### Screening crystals of three elements by volume per atom

This search goes through 14 crystals of three elements to find one whose volume per atom is 18.869 Å³, within 0.700 Å³. Candidates are run one at a time with SevenNet-0 in SevenNet 0.13.0. Each candidate's mean atomic mass is known in advance. The values are:

| candidate | mean atomic mass (u) |
|---|---|
| Mo6SnS8 (R-3) | 63.4 |
| VMo2N (P6_3/mmc) | 64.2 |
| NaLi3I4 (Pm-3m) | 68.9 |
| Mg2AsO5 (Pnnm) | 25.4 |
| NaCdSb (Pnma) | 85.7 |
| MnRuAs (P-62m) | 77.0 |
| Na2PdC2 (P-3m1) | 35.3 |
| Si3CO8 (C2) | 18.7 |
| Zr4CN3 (R-3m) | 52.4 |
| CsTlCl3 (cubic perovskite) | 88.7 |
| Mg2TeS (Cm) | 52.1 |
| WTeO6 (R-3) | 50.9 |
| MgGeO3 (C2/m) | 29.0 |
| FeBO3 (R-3c) | 22.9 |

Earlier results for crystals of three elements show that those with a higher mean atomic mass mostly have a larger volume per atom. This guides which candidate to try next. The first candidate is WTeO6, and its volume per atom comes out as 12.812 Å³. That is too low, so the next candidate has a higher mean atomic mass: NaLi3I4, with 68.9 u. It gives 29.256 Å³. From a straight line through the last two points, the target should lie near a mean atomic mass of 57.5 u. Among the remaining candidates, Zr4CN3 (52.4 u) is closest, and it yields 12.499 Å³. A linear estimate based on the last two results points to a mean atomic mass of about 58.7 u. The nearest candidate still available is Mo6SnS8, with 63.4 u. It gives 18.958 Å³. Its result is within the tolerance, so the search stops here with this crystal as the answer.